### Choosing among films with (010) faces by net spin moment per atom

This example searches among 10 films with (010) faces. The goal is a net spin moment per atom of 2.1 μB, within 0.1 μB. Each run calculates one candidate with PBEsol in VASP.

Each candidate's density of states near the Fermi level is known from earlier calculations and is shown in the table.

```
candidate	crystal structure	film	DOS within 0.2 eV of the Fermi level (states/eV per atom)
NaCoO2(010)	Pmmn	8.6 Å	0.50
Fe2Co2NiPt(010)	Amm2	7.3 Å	1.06
Co4SiGe(010)	P2_1/m	7.4 Å	1.05
NiCu2Pt(010)	Cm	5.3 Å	1.05
CoCu3Ag(010)	Imm2	3.6 Å	0.99
AlCo3B2(010)	–	11 Å, Al at the surface	0.66
Fe5CoNi2(010)	Cmm2	3.8 Å	1.18
Fe3CoNiPd(010)	Amm2	7.3 Å	1.04
MgZn2CuO4(010)	–	11 Å, Cu at the surface	0.32
ZrVSe4(010)	Pc	6.3 Å	0.52
```

For films with (010) faces, earlier results link the two properties: a higher density of states near the Fermi level mostly comes with a larger net spin moment per atom. This tells us which candidate to try. Start with NaCoO2(010). Its net spin moment per atom is 0.2 μB. The value is below the target. The next candidate should have a higher density of states near the Fermi level. We take Fe2Co2NiPt(010), whose density of states near the Fermi level is 1.06 states/eV per atom. The result is 1.7 μB. The value falls short of the target. Next is Fe5CoNi2(010), with a higher density of states near the Fermi level, namely 1.18 states/eV per atom. The calculation gives 2.1 μB. Done. Fe5CoNi2(010) gives 2.1 μB, which meets the target of 2.1 μB.